**Searching crystals that contain oxygen for a chosen maximum zone-centre phonon frequency without LO shift**

This search goes through 10 crystals that contain oxygen to find one with a maximum zone-centre phonon frequency without LO shift of 1000.20 cm⁻¹, within 10.00 cm⁻¹. The maximum zone-centre phonon frequency without LO shift is calculated with PBEsol+D3(BJ)-ATM in the unnamed code, one candidate at a time.

Here is the mean nearest-neighbour distance of every candidate, taken from earlier calculations:

```
candidate         structure  mean nearest-neighbour distance (Å)
YAlO3                I4/mcm                               1.9512
YAlO3                  Imma                               1.9440
KLaHf2O6             P4/mmm                               2.1925
AlGaIn2O6             P-6m2                               1.9545
LiHO                 P4/nmm                               1.2912
ZrTiO4                I-4m2                               1.9707
YAlO3      cubic perovskite                               1.9799
SiCO4                  Cmmm                               1.6244
ThO2               fluorite                               2.3961
ZrGeO4                I-4m2                               1.9239
```

Here a trend helps: among crystals that contain oxygen, a larger mean nearest-neighbour distance mostly goes with a lower maximum zone-centre phonon frequency without LO shift, according to earlier results. This guides which candidate to try next.

As a first try, AlGaIn2O6 gives 730.07 cm⁻¹.

Because the result is too low, we choose ZrGeO4, whose mean nearest-neighbour distance of 1.9239 Å is smaller. Its result is 725.61 cm⁻¹.

The result for ZrGeO4 moved away from the target, against the rule of thumb. So mean nearest-neighbour distance is not all that counts, and the search continues. Because the result is too low, we choose SiCO4, whose mean nearest-neighbour distance of 1.6244 Å is smaller. Its result is 997.94 cm⁻¹.

That value is close enough to the target of 1000.20 cm⁻¹, and this crystal is the one the search was after. It took three runs.